At what pressure does the volume per atom of Na2Bi2SO3 (Imm2) come to 20.047 Å³ within 0.080 Å³? I determined this with PBE calculations in GPAW 26.7.0. The available runs cover 0, 1, 2 and 4 GPa and nothing in between.

I start at 0 GPa and get 20.653 Å³. With the value too high, I used what is known from physics: pressure lowers the volume per atom. That pointed me to 2 GPa, and the run gave 19.641 Å³. A linear estimate gives about 1.2 GPa. The nearest available setting is 1 GPa, and there the value is 20.082 Å³. This result meets the target within the tolerance, and three runs were enough.

I list the runs below in the same order as I carried them out.

| pressure (GPa) | volume per atom (Å³) |
|---|---|
| 0 | 20.653 |
| 2 | 19.641 |
| 1 | 20.082 |